The task is to pick from 12 crystals that contain arsenic the one whose elastic constant C11 is 212.56 GPa, to within 6.00 GPa. Each candidate in turn is calculated with PET-MAD-S 1.6, using UPET.

Each candidate's volume per atom, taken from earlier calculations:

| candidate | structure | volume per atom (Å³) |
|---|---|---|
| K2LiAs | P6_3/mmc | 29.7 |
| Nb2AsP | P-6m2 | 16.7 |
| HfTiAsC | P3m1 | 14.6 |
| Ga2In2SbAs3 | R3m | 27.1 |
| Al3B2As2N3 | R3m | 12.6 |
| Al3Ga2As3N2 | R3m | 17.6 |
| ZnSiAsP | R3m | 20.4 |
| WSbAs3 | R-3c | 21.5 |
| Al4SbAsP2 | R3m | 23.2 |
| Al2GaAsN4 | I-42m | 11.6 |
| B4Sb2AsP | P-42m | 15.2 |
| Al2SbAs | P4/mmm | 21.0 |

A guide for crystals that contain arsenic: when the volume per atom is larger, the elastic constant C11 is mostly lower. Earlier results show this. We start with ZnSiAsP, which gives 126.14 GPa. The value is too low. Next comes Al3B2As2N3, whose volume per atom is smaller, at 12.6 Å³. It gives 212.10 GPa. The target was 212.56 GPa, and this crystal meets it. We stop after two runs.